The aim was to find, among 11 crystals of space group Cc, a crystal with a minimum optical phonon frequency of 49.77 cm⁻¹ within 3.00 cm⁻¹. Calculations used MACE-MPA-0 in MACE 0.3.16, one candidate after another.

Below, the candidates are listed with their known mean atomic mass.

```
candidate  mean atomic mass (u)
YMg2PO6                   26.45
TiSiN2O                   23.99
Mg2SiGeO6                 24.53
SnSiO4                    35.13
Ca2MgTe3                  81.21
ZrSiN2O                   32.66
HfSiN2O                   50.12
Ca2MgS3                   33.44
PdPtSi2                   89.42
Si2PbN4                   45.63
YNbCd2O6                  50.26
```

Earlier results for crystals of space group Cc show that those with a higher mean atomic mass mostly have a lower minimum optical phonon frequency. We used this to guide the choice.

The first calculation, for Ca2MgTe3, gives 32.93 cm⁻¹. The value is too low. The next candidate, YNbCd2O6, has a lower mean atomic mass of 50.26 u and gives 52.69 cm⁻¹. The result is within the tolerance, so the search ends with this crystal after two runs.